### The in-plane stress of W4TeSe7 (Cm) as a function of biaxial strain in the (100) plane

The goal is an in-plane stress of 2.677 GPa for W4TeSe7 (Cm), with a tolerance of 0.500 GPa. We vary the biaxial strain in the (100) plane and calculate each case with PBE+D3(BJ) in VASP 6.6.1. Only a fixed set of settings can be run: -2.4, -1.2, +1.2 and +2.4 %.

We start at +2.4 %. The result is 4.845 GPa. Here the result is too high. Since more stretching needs more tensile stress, we can tell where to look rather than guess. The next run uses +1.2 %, and it yields 2.531 GPa.

We are now within the tolerance, and the search is complete. For exactly 2.677 GPa, interpolation between the runs suggests a setting of about +1.28 %.